For ZrTiO4 (P-4m2), the pressure is varied until the lattice parameter a reaches 3.5487 Å within 0.0020 Å, with each run calculated by rigid-ion Morse in LAMMPS. At settings other than 0, 2, 4 and 6 GPa, no runs could be done.

Starting at 0 GPa gives a value of 3.5650 Å.

Up to this point the value was too high. It is known that pressure usually shortens the lattice parameters, so the search moved to 4 GPa and obtained 3.5427 Å.

From a straight line through the last two runs, the target should be reached near 2.9 GPa. The run at 2 GPa, the nearest available setting, gives 3.5534 Å.

No available setting meets the target. The results for 2 GPa and 4 GPa enclose 3.5487 Å, yet both lie outside the tolerance. Of these, 2 GPa comes closest with 3.5534 Å. Interpolating in a straight line gives about 2.9 GPa for the setting that would match.